To find the biaxial strain in the (0001) plane giving ZrTa5C6 (P-3m1) a density of 13.21 g/cm³ (tolerance 0.04 g/cm³), a series of r2SCAN calculations was run in VASP 6.6.1. Calculations are available only at the following settings: -3, -2, -1 and 0 %.

A first calculation at 0 % yields 12.94 g/cm³. Given that the present value is too low and that stretching a crystal usually lowers its density, the appropriate next setting is -1 %. It gives 13.11 g/cm³. The linear estimate is -1.6 %. The next run is therefore at -2 %, and it gives 13.29 g/cm³. Settings -2 % and -1 % are adjacent among those available, and the target of 13.21 g/cm³ lies between their results. Neither result is within the tolerance. The closest is that of -2 %, at 13.29 g/cm³. Linear interpolation between the two results reaches 13.21 g/cm³ at about -1.6 %.